We want the biaxial strain in the (100) plane at which Zr2Ti2CoPt (C2/m) has an in-plane stress of 1.755 GPa, give or take 0.400 GPa. The runs below use PET-OMat-S in UPET 0.3.1. Only the following settings are available for the runs: -2, -1, +1 and +2 %.

I started at +2 %, which gives 3.839 GPa. At this point the result is too high. The physics helps here: more stretching needs more tensile stress. So +1 % is the sensible next step, and it returns 1.956 GPa. That is within the tolerance, so the search stops here.